Calculations with MACE-MPA-0 in MACE were used to find the biaxial strain in the (11-20) plane at which the in-plane stress of AlSb (wurtzite) came to 1.2 GPa, to within 0.2 GPa. Runs were available for -2.4, -1.2, +1.2 and +2.4 %, and only for these.

The search began at −1.2 %, which gave −1.1 GPa. The value so far was too low. Because more stretching needs more tensile stress, the next run used +1.2 %, which gave 1.1 GPa. This was within the tolerance, and the search ended after two runs.